Which of 9 crystals that contain manganese has a longitudinal speed of sound of 3.3 km/s, within 0.2 km/s? To answer this, the longitudinal speed of sound is calculated with PET-OMat-S in UPET for one candidate after another.

The following table gives the mean atomic mass of every candidate. These values are known beforehand.

| candidate | mean atomic mass (u) |
|---|---|
| MnFeCo6Si8 (R3) | 43.07 |
| Eu2MnCrBi4 (Imm2) | 155.85 |
| MnCuTe2 (P-3m1) | 93.42 |
| Mn2CoNi4Pt (Pmm2) | 74.83 |
| MgMnC2O6 (R-3) | 19.93 |
| MnFeCo2 (C2/m) | 57.16 |
| Mn2Ni3Pd2Pt (Pmm2) | 86.73 |
| Zr2VMn4W (R-3m) | 79.62 |
| MnCo3 (R-3m) | 57.93 |

For crystals that contain manganese, earlier results indicate that the longitudinal speed of sound is mostly lower where the mean atomic mass is higher. The choice of candidates follows this trend.

A first calculation for MnCo3 gives a longitudinal speed of sound of 5.3 km/s. That is too high. A candidate with a higher mean atomic mass is needed, so MnCuTe2 (93.42 u) comes next and gives 3.2 km/s. That value is close enough to 3.3 km/s, so this crystal is the one sought, found after two runs.